## A search over films with (10-10) faces that contain palladium for a target surface energy

The goal is a surface energy of 2.1 J/m², within 0.1 J/m². The candidates are 9 films with (10-10) faces that contain palladium. We compute them one by one using PBEsol in Quantum ESPRESSO. First, the known values. Earlier calculations give each candidate's mean nearest-neighbour distance, as listed here.

| candidate | crystal structure | film | mean nearest-neighbour distance (Å) |
|---|---|---|---|
| Pd2Si(10-10) | P-62m | 11.2 Å | 2.4107 |
| PdTe(10-10) | NiAs type | 10.8 Å | 2.7441 |
| CoPd(10-10) | R-3m | 3.8 Å | 2.4492 |
| MnPdTe2(10-10) | P-3m1 | 7.1 Å | 2.7223 |
| TiPdGe(10-10) | P-62m | 13.2 Å | 2.5345 |
| Pd(10-10) | P6_3/mmc | 9.5 Å | 2.6910 |
| NiPd(10-10) | R-3m | 4.6 Å | 2.4283 |
| AuPd(10-10) | R-3m | 4.1 Å | 2.7010 |
| PdSe(10-10) | NiAs type | 6.6 Å | 2.5557 |

Here is a rule of thumb for films with (10-10) faces that contain palladium. When the mean nearest-neighbour distance is larger, the surface energy is mostly lower. Earlier results support this, and we use it to choose. We start with TiPdGe(10-10). The result is 1.8 J/m². Too low. We move to CoPd(10-10), whose mean nearest-neighbour distance is smaller at 2.4492 Å. That gives 2.1 J/m². That result falls inside the tolerance. The search ends here with this crystal, after two runs.